The goal is an elastic constant C11 of 170.06 GPa, with a tolerance of 9.00 GPa, among 11 crystals that contain copper. We work through them one by one with SevenNet-l3i5 calculations in SevenNet 0.13.0. So before starting, here is the volume per atom of each candidate, as found in earlier calculations.

```
candidate   structure  volume per atom (Å³)
YTaCu8Ag2         R3m                14.334
LiCuCl2        P4/mmm                16.780
TiCdCu2Se4      I-42m                24.230
Al4CuRu          R-3m                16.890
In3CuAg          P3m1                21.785
ScGaCuO4          R3m                11.607
Ta2Al8NiCu     P4/mmm                18.387
Al3CuRh         P-3m1                15.452
TaCo2Cu        P4/mmm                12.459
Ni2Cu3Rh3        R-3m                12.705
Cu5Sn3          P-6m2                17.082
```

For crystals that contain copper, the volume per atom and the elastic constant C11 have mostly moved in opposite directions in earlier results: a larger volume per atom, a lower elastic constant C11. That tells us where to look next.

We start with Ni2Cu3Rh3, and its elastic constant C11 comes out at 277.03 GPa. The result is above the target, so we pick a crystal with a larger volume per atom, namely Al4CuRu at 16.890 Å³, and get 121.63 GPa. If we draw a straight line through the last two points, the target sits at a volume per atom near 15.586 Å³. The closest remaining candidate is Al3CuRh, at 15.452 Å³, which gives 175.27 GPa. This result falls within the tolerance, which makes this crystal the one being looked for.